### Finding the thickness of a film with (111) faces at which Ni (fcc) reaches a target mean nearest-neighbour distance

In this protocol the thickness of a film with (111) faces is varied until the mean nearest-neighbour distance of Ni (fcc), calculated with PET-OMat-S in UPET, matches 2.4691 Å within 0.0005 Å. Within the present set of calculations, the setting can take only the values 6, 10, 14 and 18 Å, and values in between are not accessible.

We begin at 6 Å, where the calculation yields 2.4592 Å. With the first run placed at the outermost setting and its result below the target, every remaining candidate lies on one side. The next step is 14 Å, and it gives 2.4666 Å.

The change moved the value toward the target without reaching it. The next run is therefore made further on, at 18 Å, and yields 2.4693 Å. Since this falls inside the tolerance, the search ends, after three runs in total.